The task was to find a crystal with a density of 3.23 g/cm³, within 0.10 g/cm³, among 11 crystals with the zinc-blende structure. Calculations used rSCAN in GPAW 26.7.0, one crystal after another. We already had the mean atomic mass of all candidates. Here it is.

| candidate | mean atomic mass (u) |
|---|---|
| ScN | 29.5 |
| InAs | 94.9 |
| CuCl | 49.5 |
| GeC | 42.3 |
| CdSe | 95.7 |
| CuO | 39.8 |
| HgTe | 164.1 |
| BAs | 42.9 |
| CdO | 64.2 |
| SiC | 20.0 |
| AlP | 29.0 |

The choice followed earlier results for crystals with the zinc-blende structure. In these, the density was mostly higher where the mean atomic mass was higher. We started with HgTe. It gave 7.63 g/cm³. Too high. The next candidate needed a lower mean atomic mass. BAs had 42.9 u and gave 5.20 g/cm³. That was too high. So a crystal with a lower mean atomic mass came next: SiC, with 20.0 u. It gave 3.22 g/cm³. That was within the tolerance, so this crystal was the one sought. No more crystals were tried.